Biaxial strain in the (001) plane and the mean nearest-neighbour distance of CdF2 (fluorite)

The runs below seek the biaxial strain in the (001) plane at which CdF2 (fluorite) has a mean nearest-neighbour distance of 2.352 Å, within 0.001 Å. All of them were carried out with PBEsol in GPAW. Because runs are possible only at 0, +0.8, +1.6 and +2.4 %, any setting outside this list lies beyond what the data set can address.

A first calculation at 0 % returns 2.328 Å.

The value so far was too low, and since stretching a crystal usually moves its atoms apart, the search moved to +0.8 %, which gave 2.336 Å.

Drawing a straight line through the two most recent results puts the target at about +2.40 %. The closest setting that can be used is +2.4 %, which gives 2.352 Å.

With this the search was complete, since the result is within the tolerance.

The table below lists every run described above in the order in which it was carried out.

| strain (%) | mean nearest-neighbour distance (Å) |
|---|---|
| 0 | 2.328 |
| 0.8 | 2.336 |
| 2.4 | 2.352 |